## Finding the share of Te replaced by Se that gives NaSc2AgTe4 (P4/mmm) a chosen bulk modulus

Which share of Te replaced by Se gives NaSc2AgTe4 (P4/mmm) a bulk modulus of 66.01 GPa, within 1.00 GPa? Calculations with PET-MAD-S 1.6, carried out in UPET, settle this. No settings other than 25, 50, 75 and 100 % can be run.

The search begins at 100 %, which yields 81.31 GPa. The opening run, at an outermost setting, returned a value above the target. All remaining candidates lie on one side of it. The search continues with 50 %, which gives 65.92 GPa.

This meets the target of 66.01 GPa within the tolerance. Two runs were needed in total. Interpolation between the calculated points gives about 50.3 % for a value of exactly 66.01 GPa.